Selecting one of the crystals that contain tellurium by its mean nearest-neighbour distance

A crystal with a mean nearest-neighbour distance of 2.9585 Å, within 0.0200 Å, is sought among 13 crystals that contain tellurium. One candidate at a time is calculated with PBEsol in VASP. The table gives the known mean atomic mass for every candidate.

| candidate | structure | mean atomic mass (u) |
|---|---|---|
| CaGa2Te4 | Cccm | 98.56 |
| Sn2Sb2Te5 | Cm | 124.33 |
| CaTaTe3 | P6_3/mmc | 120.77 |
| Ca2Mg4Te3S3 | C2/m | 54.70 |
| FeTeS | Pmn2_1 | 71.83 |
| KGdTe2 | R-3m | 112.89 |
| Cs2HgTe2 | Pbam | 144.32 |
| Hf4Te3SeS4 | R3m | 108.66 |
| ZnHgTeSe | Pmm2 | 118.14 |
| Zn3HgTe2Se2 | Pm | 101.23 |
| CaIn2Te4 | I-4 | 111.45 |
| Zn3BeTe4 | R3m | 89.44 |
| Ge2Sb2Te3SeS | Cm | 98.07 |

Earlier results are available for crystals that contain tellurium. They show that the mean nearest-neighbour distance mostly rises with the mean atomic mass, so a higher mean atomic mass points to a larger mean nearest-neighbour distance. This guides the selection.

For Ge2Sb2Te3SeS, the first candidate, the mean nearest-neighbour distance is 2.6955 Å.

This result is too low, so the next candidate should have a higher mean atomic mass. It is CaTaTe3, with a mean atomic mass of 120.77 u, and gives 2.9454 Å.

This crystal is the one that was sought. Its value matches the target of 2.9585 Å within the tolerance.